## Selecting from crystals of space group R3m that contain sulfur by their Young's moduli

This section searches 13 crystals of space group R3m that contain sulfur for a crystal with a Young's modulus of 64.5 GPa, to within 2.0 GPa. Each candidate in turn is calculated in UPET 0.3.1 with PET-OMat-S+D3(BJ).

As a starting point, the formation energy of each candidate is taken from earlier calculations and shown in the table.

```
candidate   formation energy (eV/atom)
MoSeS                            −0.84
BiSb3Te4S2                       −0.20
BiSbSeS2                         −0.39
Zn7Se2S5                         −0.80
Zn5Te3S2                         −0.51
BiSbSe2S                         −0.34
Hg7Se2S5                         −0.18
Cd3HgTe3S                        −0.33
Zn3HgSeS3                        −0.64
BiSb3S6                          −0.37
Sc4CdAs4S                        −0.78
ScSbTe2S                         −0.70
BiSb3Te3S3                       −0.22
```

For crystals of space group R3m that contain sulfur, earlier results link a higher formation energy to a lower Young's modulus in most cases. The choice of the next candidate follows this rule. A first calculation, for MoSeS, yields a Young's modulus of 89.6 GPa. Being too high, the value points to a higher formation energy. Accordingly, Zn3HgSeS3 (−0.64 eV/atom) is calculated next, giving 67.9 GPa. With the last value too high, Zn5Te3S2 is taken next, as its formation energy (−0.51 eV/atom) is higher. The calculation yields 63.2 GPa. The calculation for Zn5Te3S2 gives 63.2 GPa, which meets the target. In all, three runs were needed.